Aim: find the biaxial strain in the plane normal to [001] at which BeTe (zinc blende) has a volume per atom of 22.09 Å³ (tolerance 0.05 Å³). Method: r2SCAN, run in the unnamed code. Calculations are limited to the settings -4.29, -2.42, -1.99, -1.04, 0 and +0.94 %.

Began at +0.94 % and got 22.89 Å³.

As the value is too high and stretching a crystal usually gives it more volume, the search moves to 0 %. This gives 22.63 Å³.

The last two runs, joined by a straight line, meet the target at roughly -1.95 %. Using -1.99 %, the nearest available, gives 22.06 Å³.

This is close enough to 22.09 Å³, so the search ends here, after three runs.